We searched for the pressure that brings the lattice parameter c of Li2HfPbSe4 (Pmm2) to 8.2932 Å within 0.0300 Å, using PBEsol in Quantum ESPRESSO. No setting other than 0, 1, 2 and 3 GPa can be run.

First result: 8.6794 Å, at 0 GPa. Because pressure usually shortens the lattice parameters, a result that is too high points to 2 GPa. That run gives 8.3464 Å. Continuing in the same direction to 3 GPa gives 8.2188 Å, since the last step was not enough. The target of 8.2932 Å falls between the results for 2 GPa and 3 GPa, two adjacent settings, and neither result is within tolerance. So no setting fits. The closest is 2 GPa (8.3464 Å), and a straight line between the two meets the target at roughly 2.4 GPa.